Here is the question. Which of these 16 crystals that contain tellurium has a longitudinal speed of sound of 3.09 km/s, within 0.05 km/s? We calculate the longitudinal speed of sound one candidate at a time, with PET-OMAD-S in UPET 0.3.1.

We do know the mean atomic mass of every candidate. The table lists it:

| candidate | mean atomic mass (u) |
|---|---|
| Cd2Sn2TeSe3 (P4/mmm) | 103.34 |
| LiAl3Ag2Te6 (P31m) | 89.10 |
| NaSc2HgTe4 (P4/mmm) | 102.99 |
| ZnCuAgSnTe4 (Aem2) | 108.24 |
| Cd3Pb9Te6Se4S2 (C2/m) | 139.48 |
| Cu2HgGeTe4 (I-42m) | 113.84 |
| Pb6Te2SeS3 (C2/m) | 139.46 |
| HgTe (wurtzite) | 164.09 |
| HgCdTe2 (P6_3mc) | 142.05 |
| ZnCd4Te3Se2 (Imm2) | 105.58 |
| Li2Al2Te3Se (C2) | 66.20 |
| ReTeS (F-43m) | 115.29 |
| CdHg5Te6 (P31m) | 156.75 |
| Zn3Be2TeS4 (R3m) | 47.00 |
| GaInAg2Te4 (Fmm2) | 113.84 |
| MgCd2Te3 (P3m1) | 105.32 |

Earlier results give us a hint for crystals that contain tellurium. Those with a higher mean atomic mass mostly have a lower longitudinal speed of sound. We let this guide the choice.

The first candidate is Zn3Be2TeS4. Its longitudinal speed of sound comes out at 5.46 km/s.

Too high. We move to CdHg5Te6, whose mean atomic mass is higher at 156.75 u. That gives 2.64 km/s.

Draw a straight line through the last two results. It puts the target at a mean atomic mass of about 139.24 u. Of the crystals left, Pb6Te2SeS3 comes nearest, at 139.46 u. It gives 3.10 km/s.

This meets 3.09 km/s within the tolerance. So the search has found its crystal.